At what pressure is the band gap of WMoO6 (P4cc) equal to 0.848 eV, within 0.010 eV? PBEsol calculations in VASP 6.6.1 give the answer. Runs are possible only at the following settings: 0, 2.5, 5 and 7.5 GPa.

A run at 0 GPa yields 0.752 eV. Starting at the extreme setting left a value that is too low. Every remaining setting lies on one side. The next run uses 5 GPa and gives 0.904 eV. The last two results, joined by a straight line, hit the target at about 3.2 GPa. A run at 2.5 GPa, the nearest setting, gives 0.841 eV. This meets the target of 0.848 eV within the tolerance, and the search ends after three runs.